## On the dependence of the volume per atom of Ge2PNO (Cc) on biaxial strain in the (001) plane

This section determines the biaxial strain in the (001) plane at which Ge2PNO (Cc) attains a volume per atom of 17.447 Å³, within 0.050 Å³, using PBEsol calculations carried out in VASP 6.6.1. Calculations are available at 0, +1.2, +2.4 and +3.6 % and at no other settings.

A first calculation is made at 0 % and returns 16.380 Å³.
With the current result too low, the next step follows from the fact that stretching a crystal usually gives it more volume. That step is +1.2 %, and its value is 16.743 Å³.
Drawing a straight line through the two latest points, one expects the target at roughly +3.5 %. At +3.6 %, the nearest setting available, the calculation gives 17.462 Å³.
That is close enough to the target of 17.447 Å³, so no further run is needed.